Among 14 crystals of space group C2/m, a crystal with a band gap of 0.670 eV, within 0.100 eV, was sought. Candidates were calculated one after another using TPSS in VASP 6.6.1. The crystal structures had been relaxed with PBE before these calculations.

The table below gives the known mean atomic mass of each candidate.

```
candidate    mean atomic mass (u)
Hf3SiO8                        58
Mg3ZnO4                        25
Ag                            108
ScTaPb2S6                      83
Sc4Al3N7                       26
Ti4CrWN6                       43
YAl3O6                         27
MgZn2Cd2Se5                    77
NaTi2BiO6                      42
ZrHfTi2O8                      41
MnPbS2                         82
MnCo                           57
MnH4Br2O2                      28
HfV2IrO8                       50
```

For crystals of space group C2/m, earlier results indicated that band gap mostly fell as mean atomic mass rose, with a higher mean atomic mass giving a smaller band gap. Candidates were chosen accordingly. The first candidate was Hf3SiO8, with a band gap of 2.847 eV. The result was above the target, so the next candidate had a higher mean atomic mass. This was ScTaPb2S6 (83 u), which gave 0.683 eV. The tolerance was met with this crystal, and the search ended.